**Finding a crystal with a target change in volume per atom among sulfur-doped crystals**

The task is to pick, from 9 sulfur-doped crystals, a crystal whose change in volume per atom is -1.047 %, within 0.200 %. The change in volume per atom is computed with PBEsol in Quantum ESPRESSO, one candidate after another. The distance to the site's neighbours values below come from earlier calculations, one for each candidate.

| candidate | crystal structure | defect | mean distance to neighbours (Å) |
|---|---|---|---|
| Nb2N | P-31m | S-doped, cell of 27 atoms | 2.30 |
| TaMoN2 | P-3m1 | S-doped, cell of 36 atoms | 2.33 |
| GaInAsP | Pmm2 | S-doped, cell of 32 atoms | 2.56 |
| LiBr | rock salt | S-doped, cell of 32 atoms | 2.56 |
| PbBrF | P4/nmm | S-doped, cell of 24 atoms | 3.34 |
| AlGaAsP | P3m1 | S-doped, cell of 36 atoms | 2.44 |
| AlAgO2 | P6_3/mmc | S-doped, cell of 32 atoms | 2.25 |
| Li3Zr2Ir3B | R3m | S-doped, cell of 36 atoms | 2.25 |
| RbK2Cl3 | I4/mmm | S-doped, cell of 30 atoms | 3.22 |

Among sulfur-doped crystals, the earlier results show a trend: a larger distance to the site's neighbours mostly comes with a smaller change in volume per atom. This tells us where to look. First up is S-doped GaInAsP, and its change in volume per atom is 1.037 %. The value is above the target. A crystal with a larger distance to the site's neighbours is needed, so I took S-doped RbK2Cl3 (distance to the site's neighbours of 3.22 Å), and it gives 0.547 %. This is too high. Going to a larger distance to the site's neighbours leads to S-doped PbBrF, at 3.34 Å, which gives -0.858 %. That is within tolerance, so this crystal is the answer to the search.